Screening crystals that contain osmium for a chosen formation energy

Here is a search problem. Which of these 14 crystals that contain osmium has a formation energy of −1.382 eV/atom to within 0.070 eV/atom? We answer it with SevenNet 0.13.0 at the SevenNet-0 level, one candidate after another.

For every candidate the mean atomic mass is already known. Here it is:

<table>
<tr><th>candidate</th><th>structure</th><th>mean atomic mass (u)</th></tr>
<tr><td>Cu2IrOsO6</td><td>R-3</td><td>61</td></tr>
<tr><td>Li2NbOsO6</td><td>R-3</td><td>39</td></tr>
<tr><td>OsSb2</td><td>Pnnm</td><td>145</td></tr>
<tr><td>LiOsO3</td><td>R-3c</td><td>49</td></tr>
<tr><td>LiOsO3</td><td>R3c</td><td>49</td></tr>
<tr><td>CuOsO3</td><td>R-3c</td><td>60</td></tr>
<tr><td>Sr3ZrOsO7</td><td>I4mm</td><td>55</td></tr>
<tr><td>TaOsAs2O8</td><td>I-4</td><td>54</td></tr>
<tr><td>La3Fe4Os4B6</td><td>Fmm2</td><td>86</td></tr>
<tr><td>ScVMnOs</td><td>F-43m</td><td>85</td></tr>
<tr><td>ZrVMnOs</td><td>F-43m</td><td>97</td></tr>
<tr><td>Li2NbOsO6</td><td>R3</td><td>39</td></tr>
<tr><td>Sc2Os2O7</td><td>Fd-3m</td><td>53</td></tr>
<tr><td>TaOsBi2O8</td><td>I-4</td><td>76</td></tr>
</table>

This trend holds for crystals that contain osmium in earlier results: a higher mean atomic mass mostly comes with a higher formation energy. It helps us decide which candidate to try.

1. We start with TaOsAs2O8, which gives −1.264 eV/atom.
2. Since the result exceeds the target, the next candidate has a lower mean atomic mass. This is LiOsO3 (R3c) (49 u), which gives −1.355 eV/atom.

So LiOsO3 (R3c) is our answer, with −1.355 eV/atom. We reached it in two runs.